Aim: among 14 crystals that contain silicon, find one with a Debye temperature of 283 K, within 10 K. Candidates are calculated one by one with MACE-MPA-0 in MACE.

Earlier calculations give the following volume per atom for the candidates.

```
candidate	structure	volume per atom (Å³)
ThCo2Si2	I4/mmm	15.6
SiGe	wurtzite	21.9
Pd2SiGe	P2_1/m	15.5
V3Co2NiSi3	P3m1	13.7
NiAu2PdSi4	Pm	15.1
Pd6SiGe2	P-62m	15.1
Si4Sn3C	Pm	22.3
Si9SnC2	P3	17.5
CoNiIrSi6	P3m1	14.0
Mg2Zn2SiSnO8	Imm2	11.0
TaNiSi	half-Heusler	14.9
HfTiSiGeO8	I-4m2	10.9
Nb2PtSi2	Immm	15.2
Si2GeSnO8	Immm	9.6
```

Among crystals that contain silicon, those with a larger volume per atom have mostly had a lower Debye temperature in earlier results. The choice follows this trend.

First candidate: Pd6SiGe2, with a Debye temperature of 306 K. The result is too high. The next candidate is ThCo2Si2, with a larger volume per atom of 15.6 Å³. It gives 406 K. The result for ThCo2Si2 moved away from the target, against the rule of thumb. The volume per atom is not all that counts. Since the value is above the target, Si9SnC2 follows, with its larger volume per atom of 17.5 Å³. It gives 426 K. Contrary to the expected trend, Si9SnC2 ends up further from the target. The volume per atom does not account for everything. A larger volume per atom should lower the result. Candidate SiGe (21.9 Å³) gives 412 K. Since the value is above the target, Si4Sn3C follows, with its larger volume per atom of 22.3 Å³. It gives 287 K. That matches the target within tolerance. The search ends with this crystal.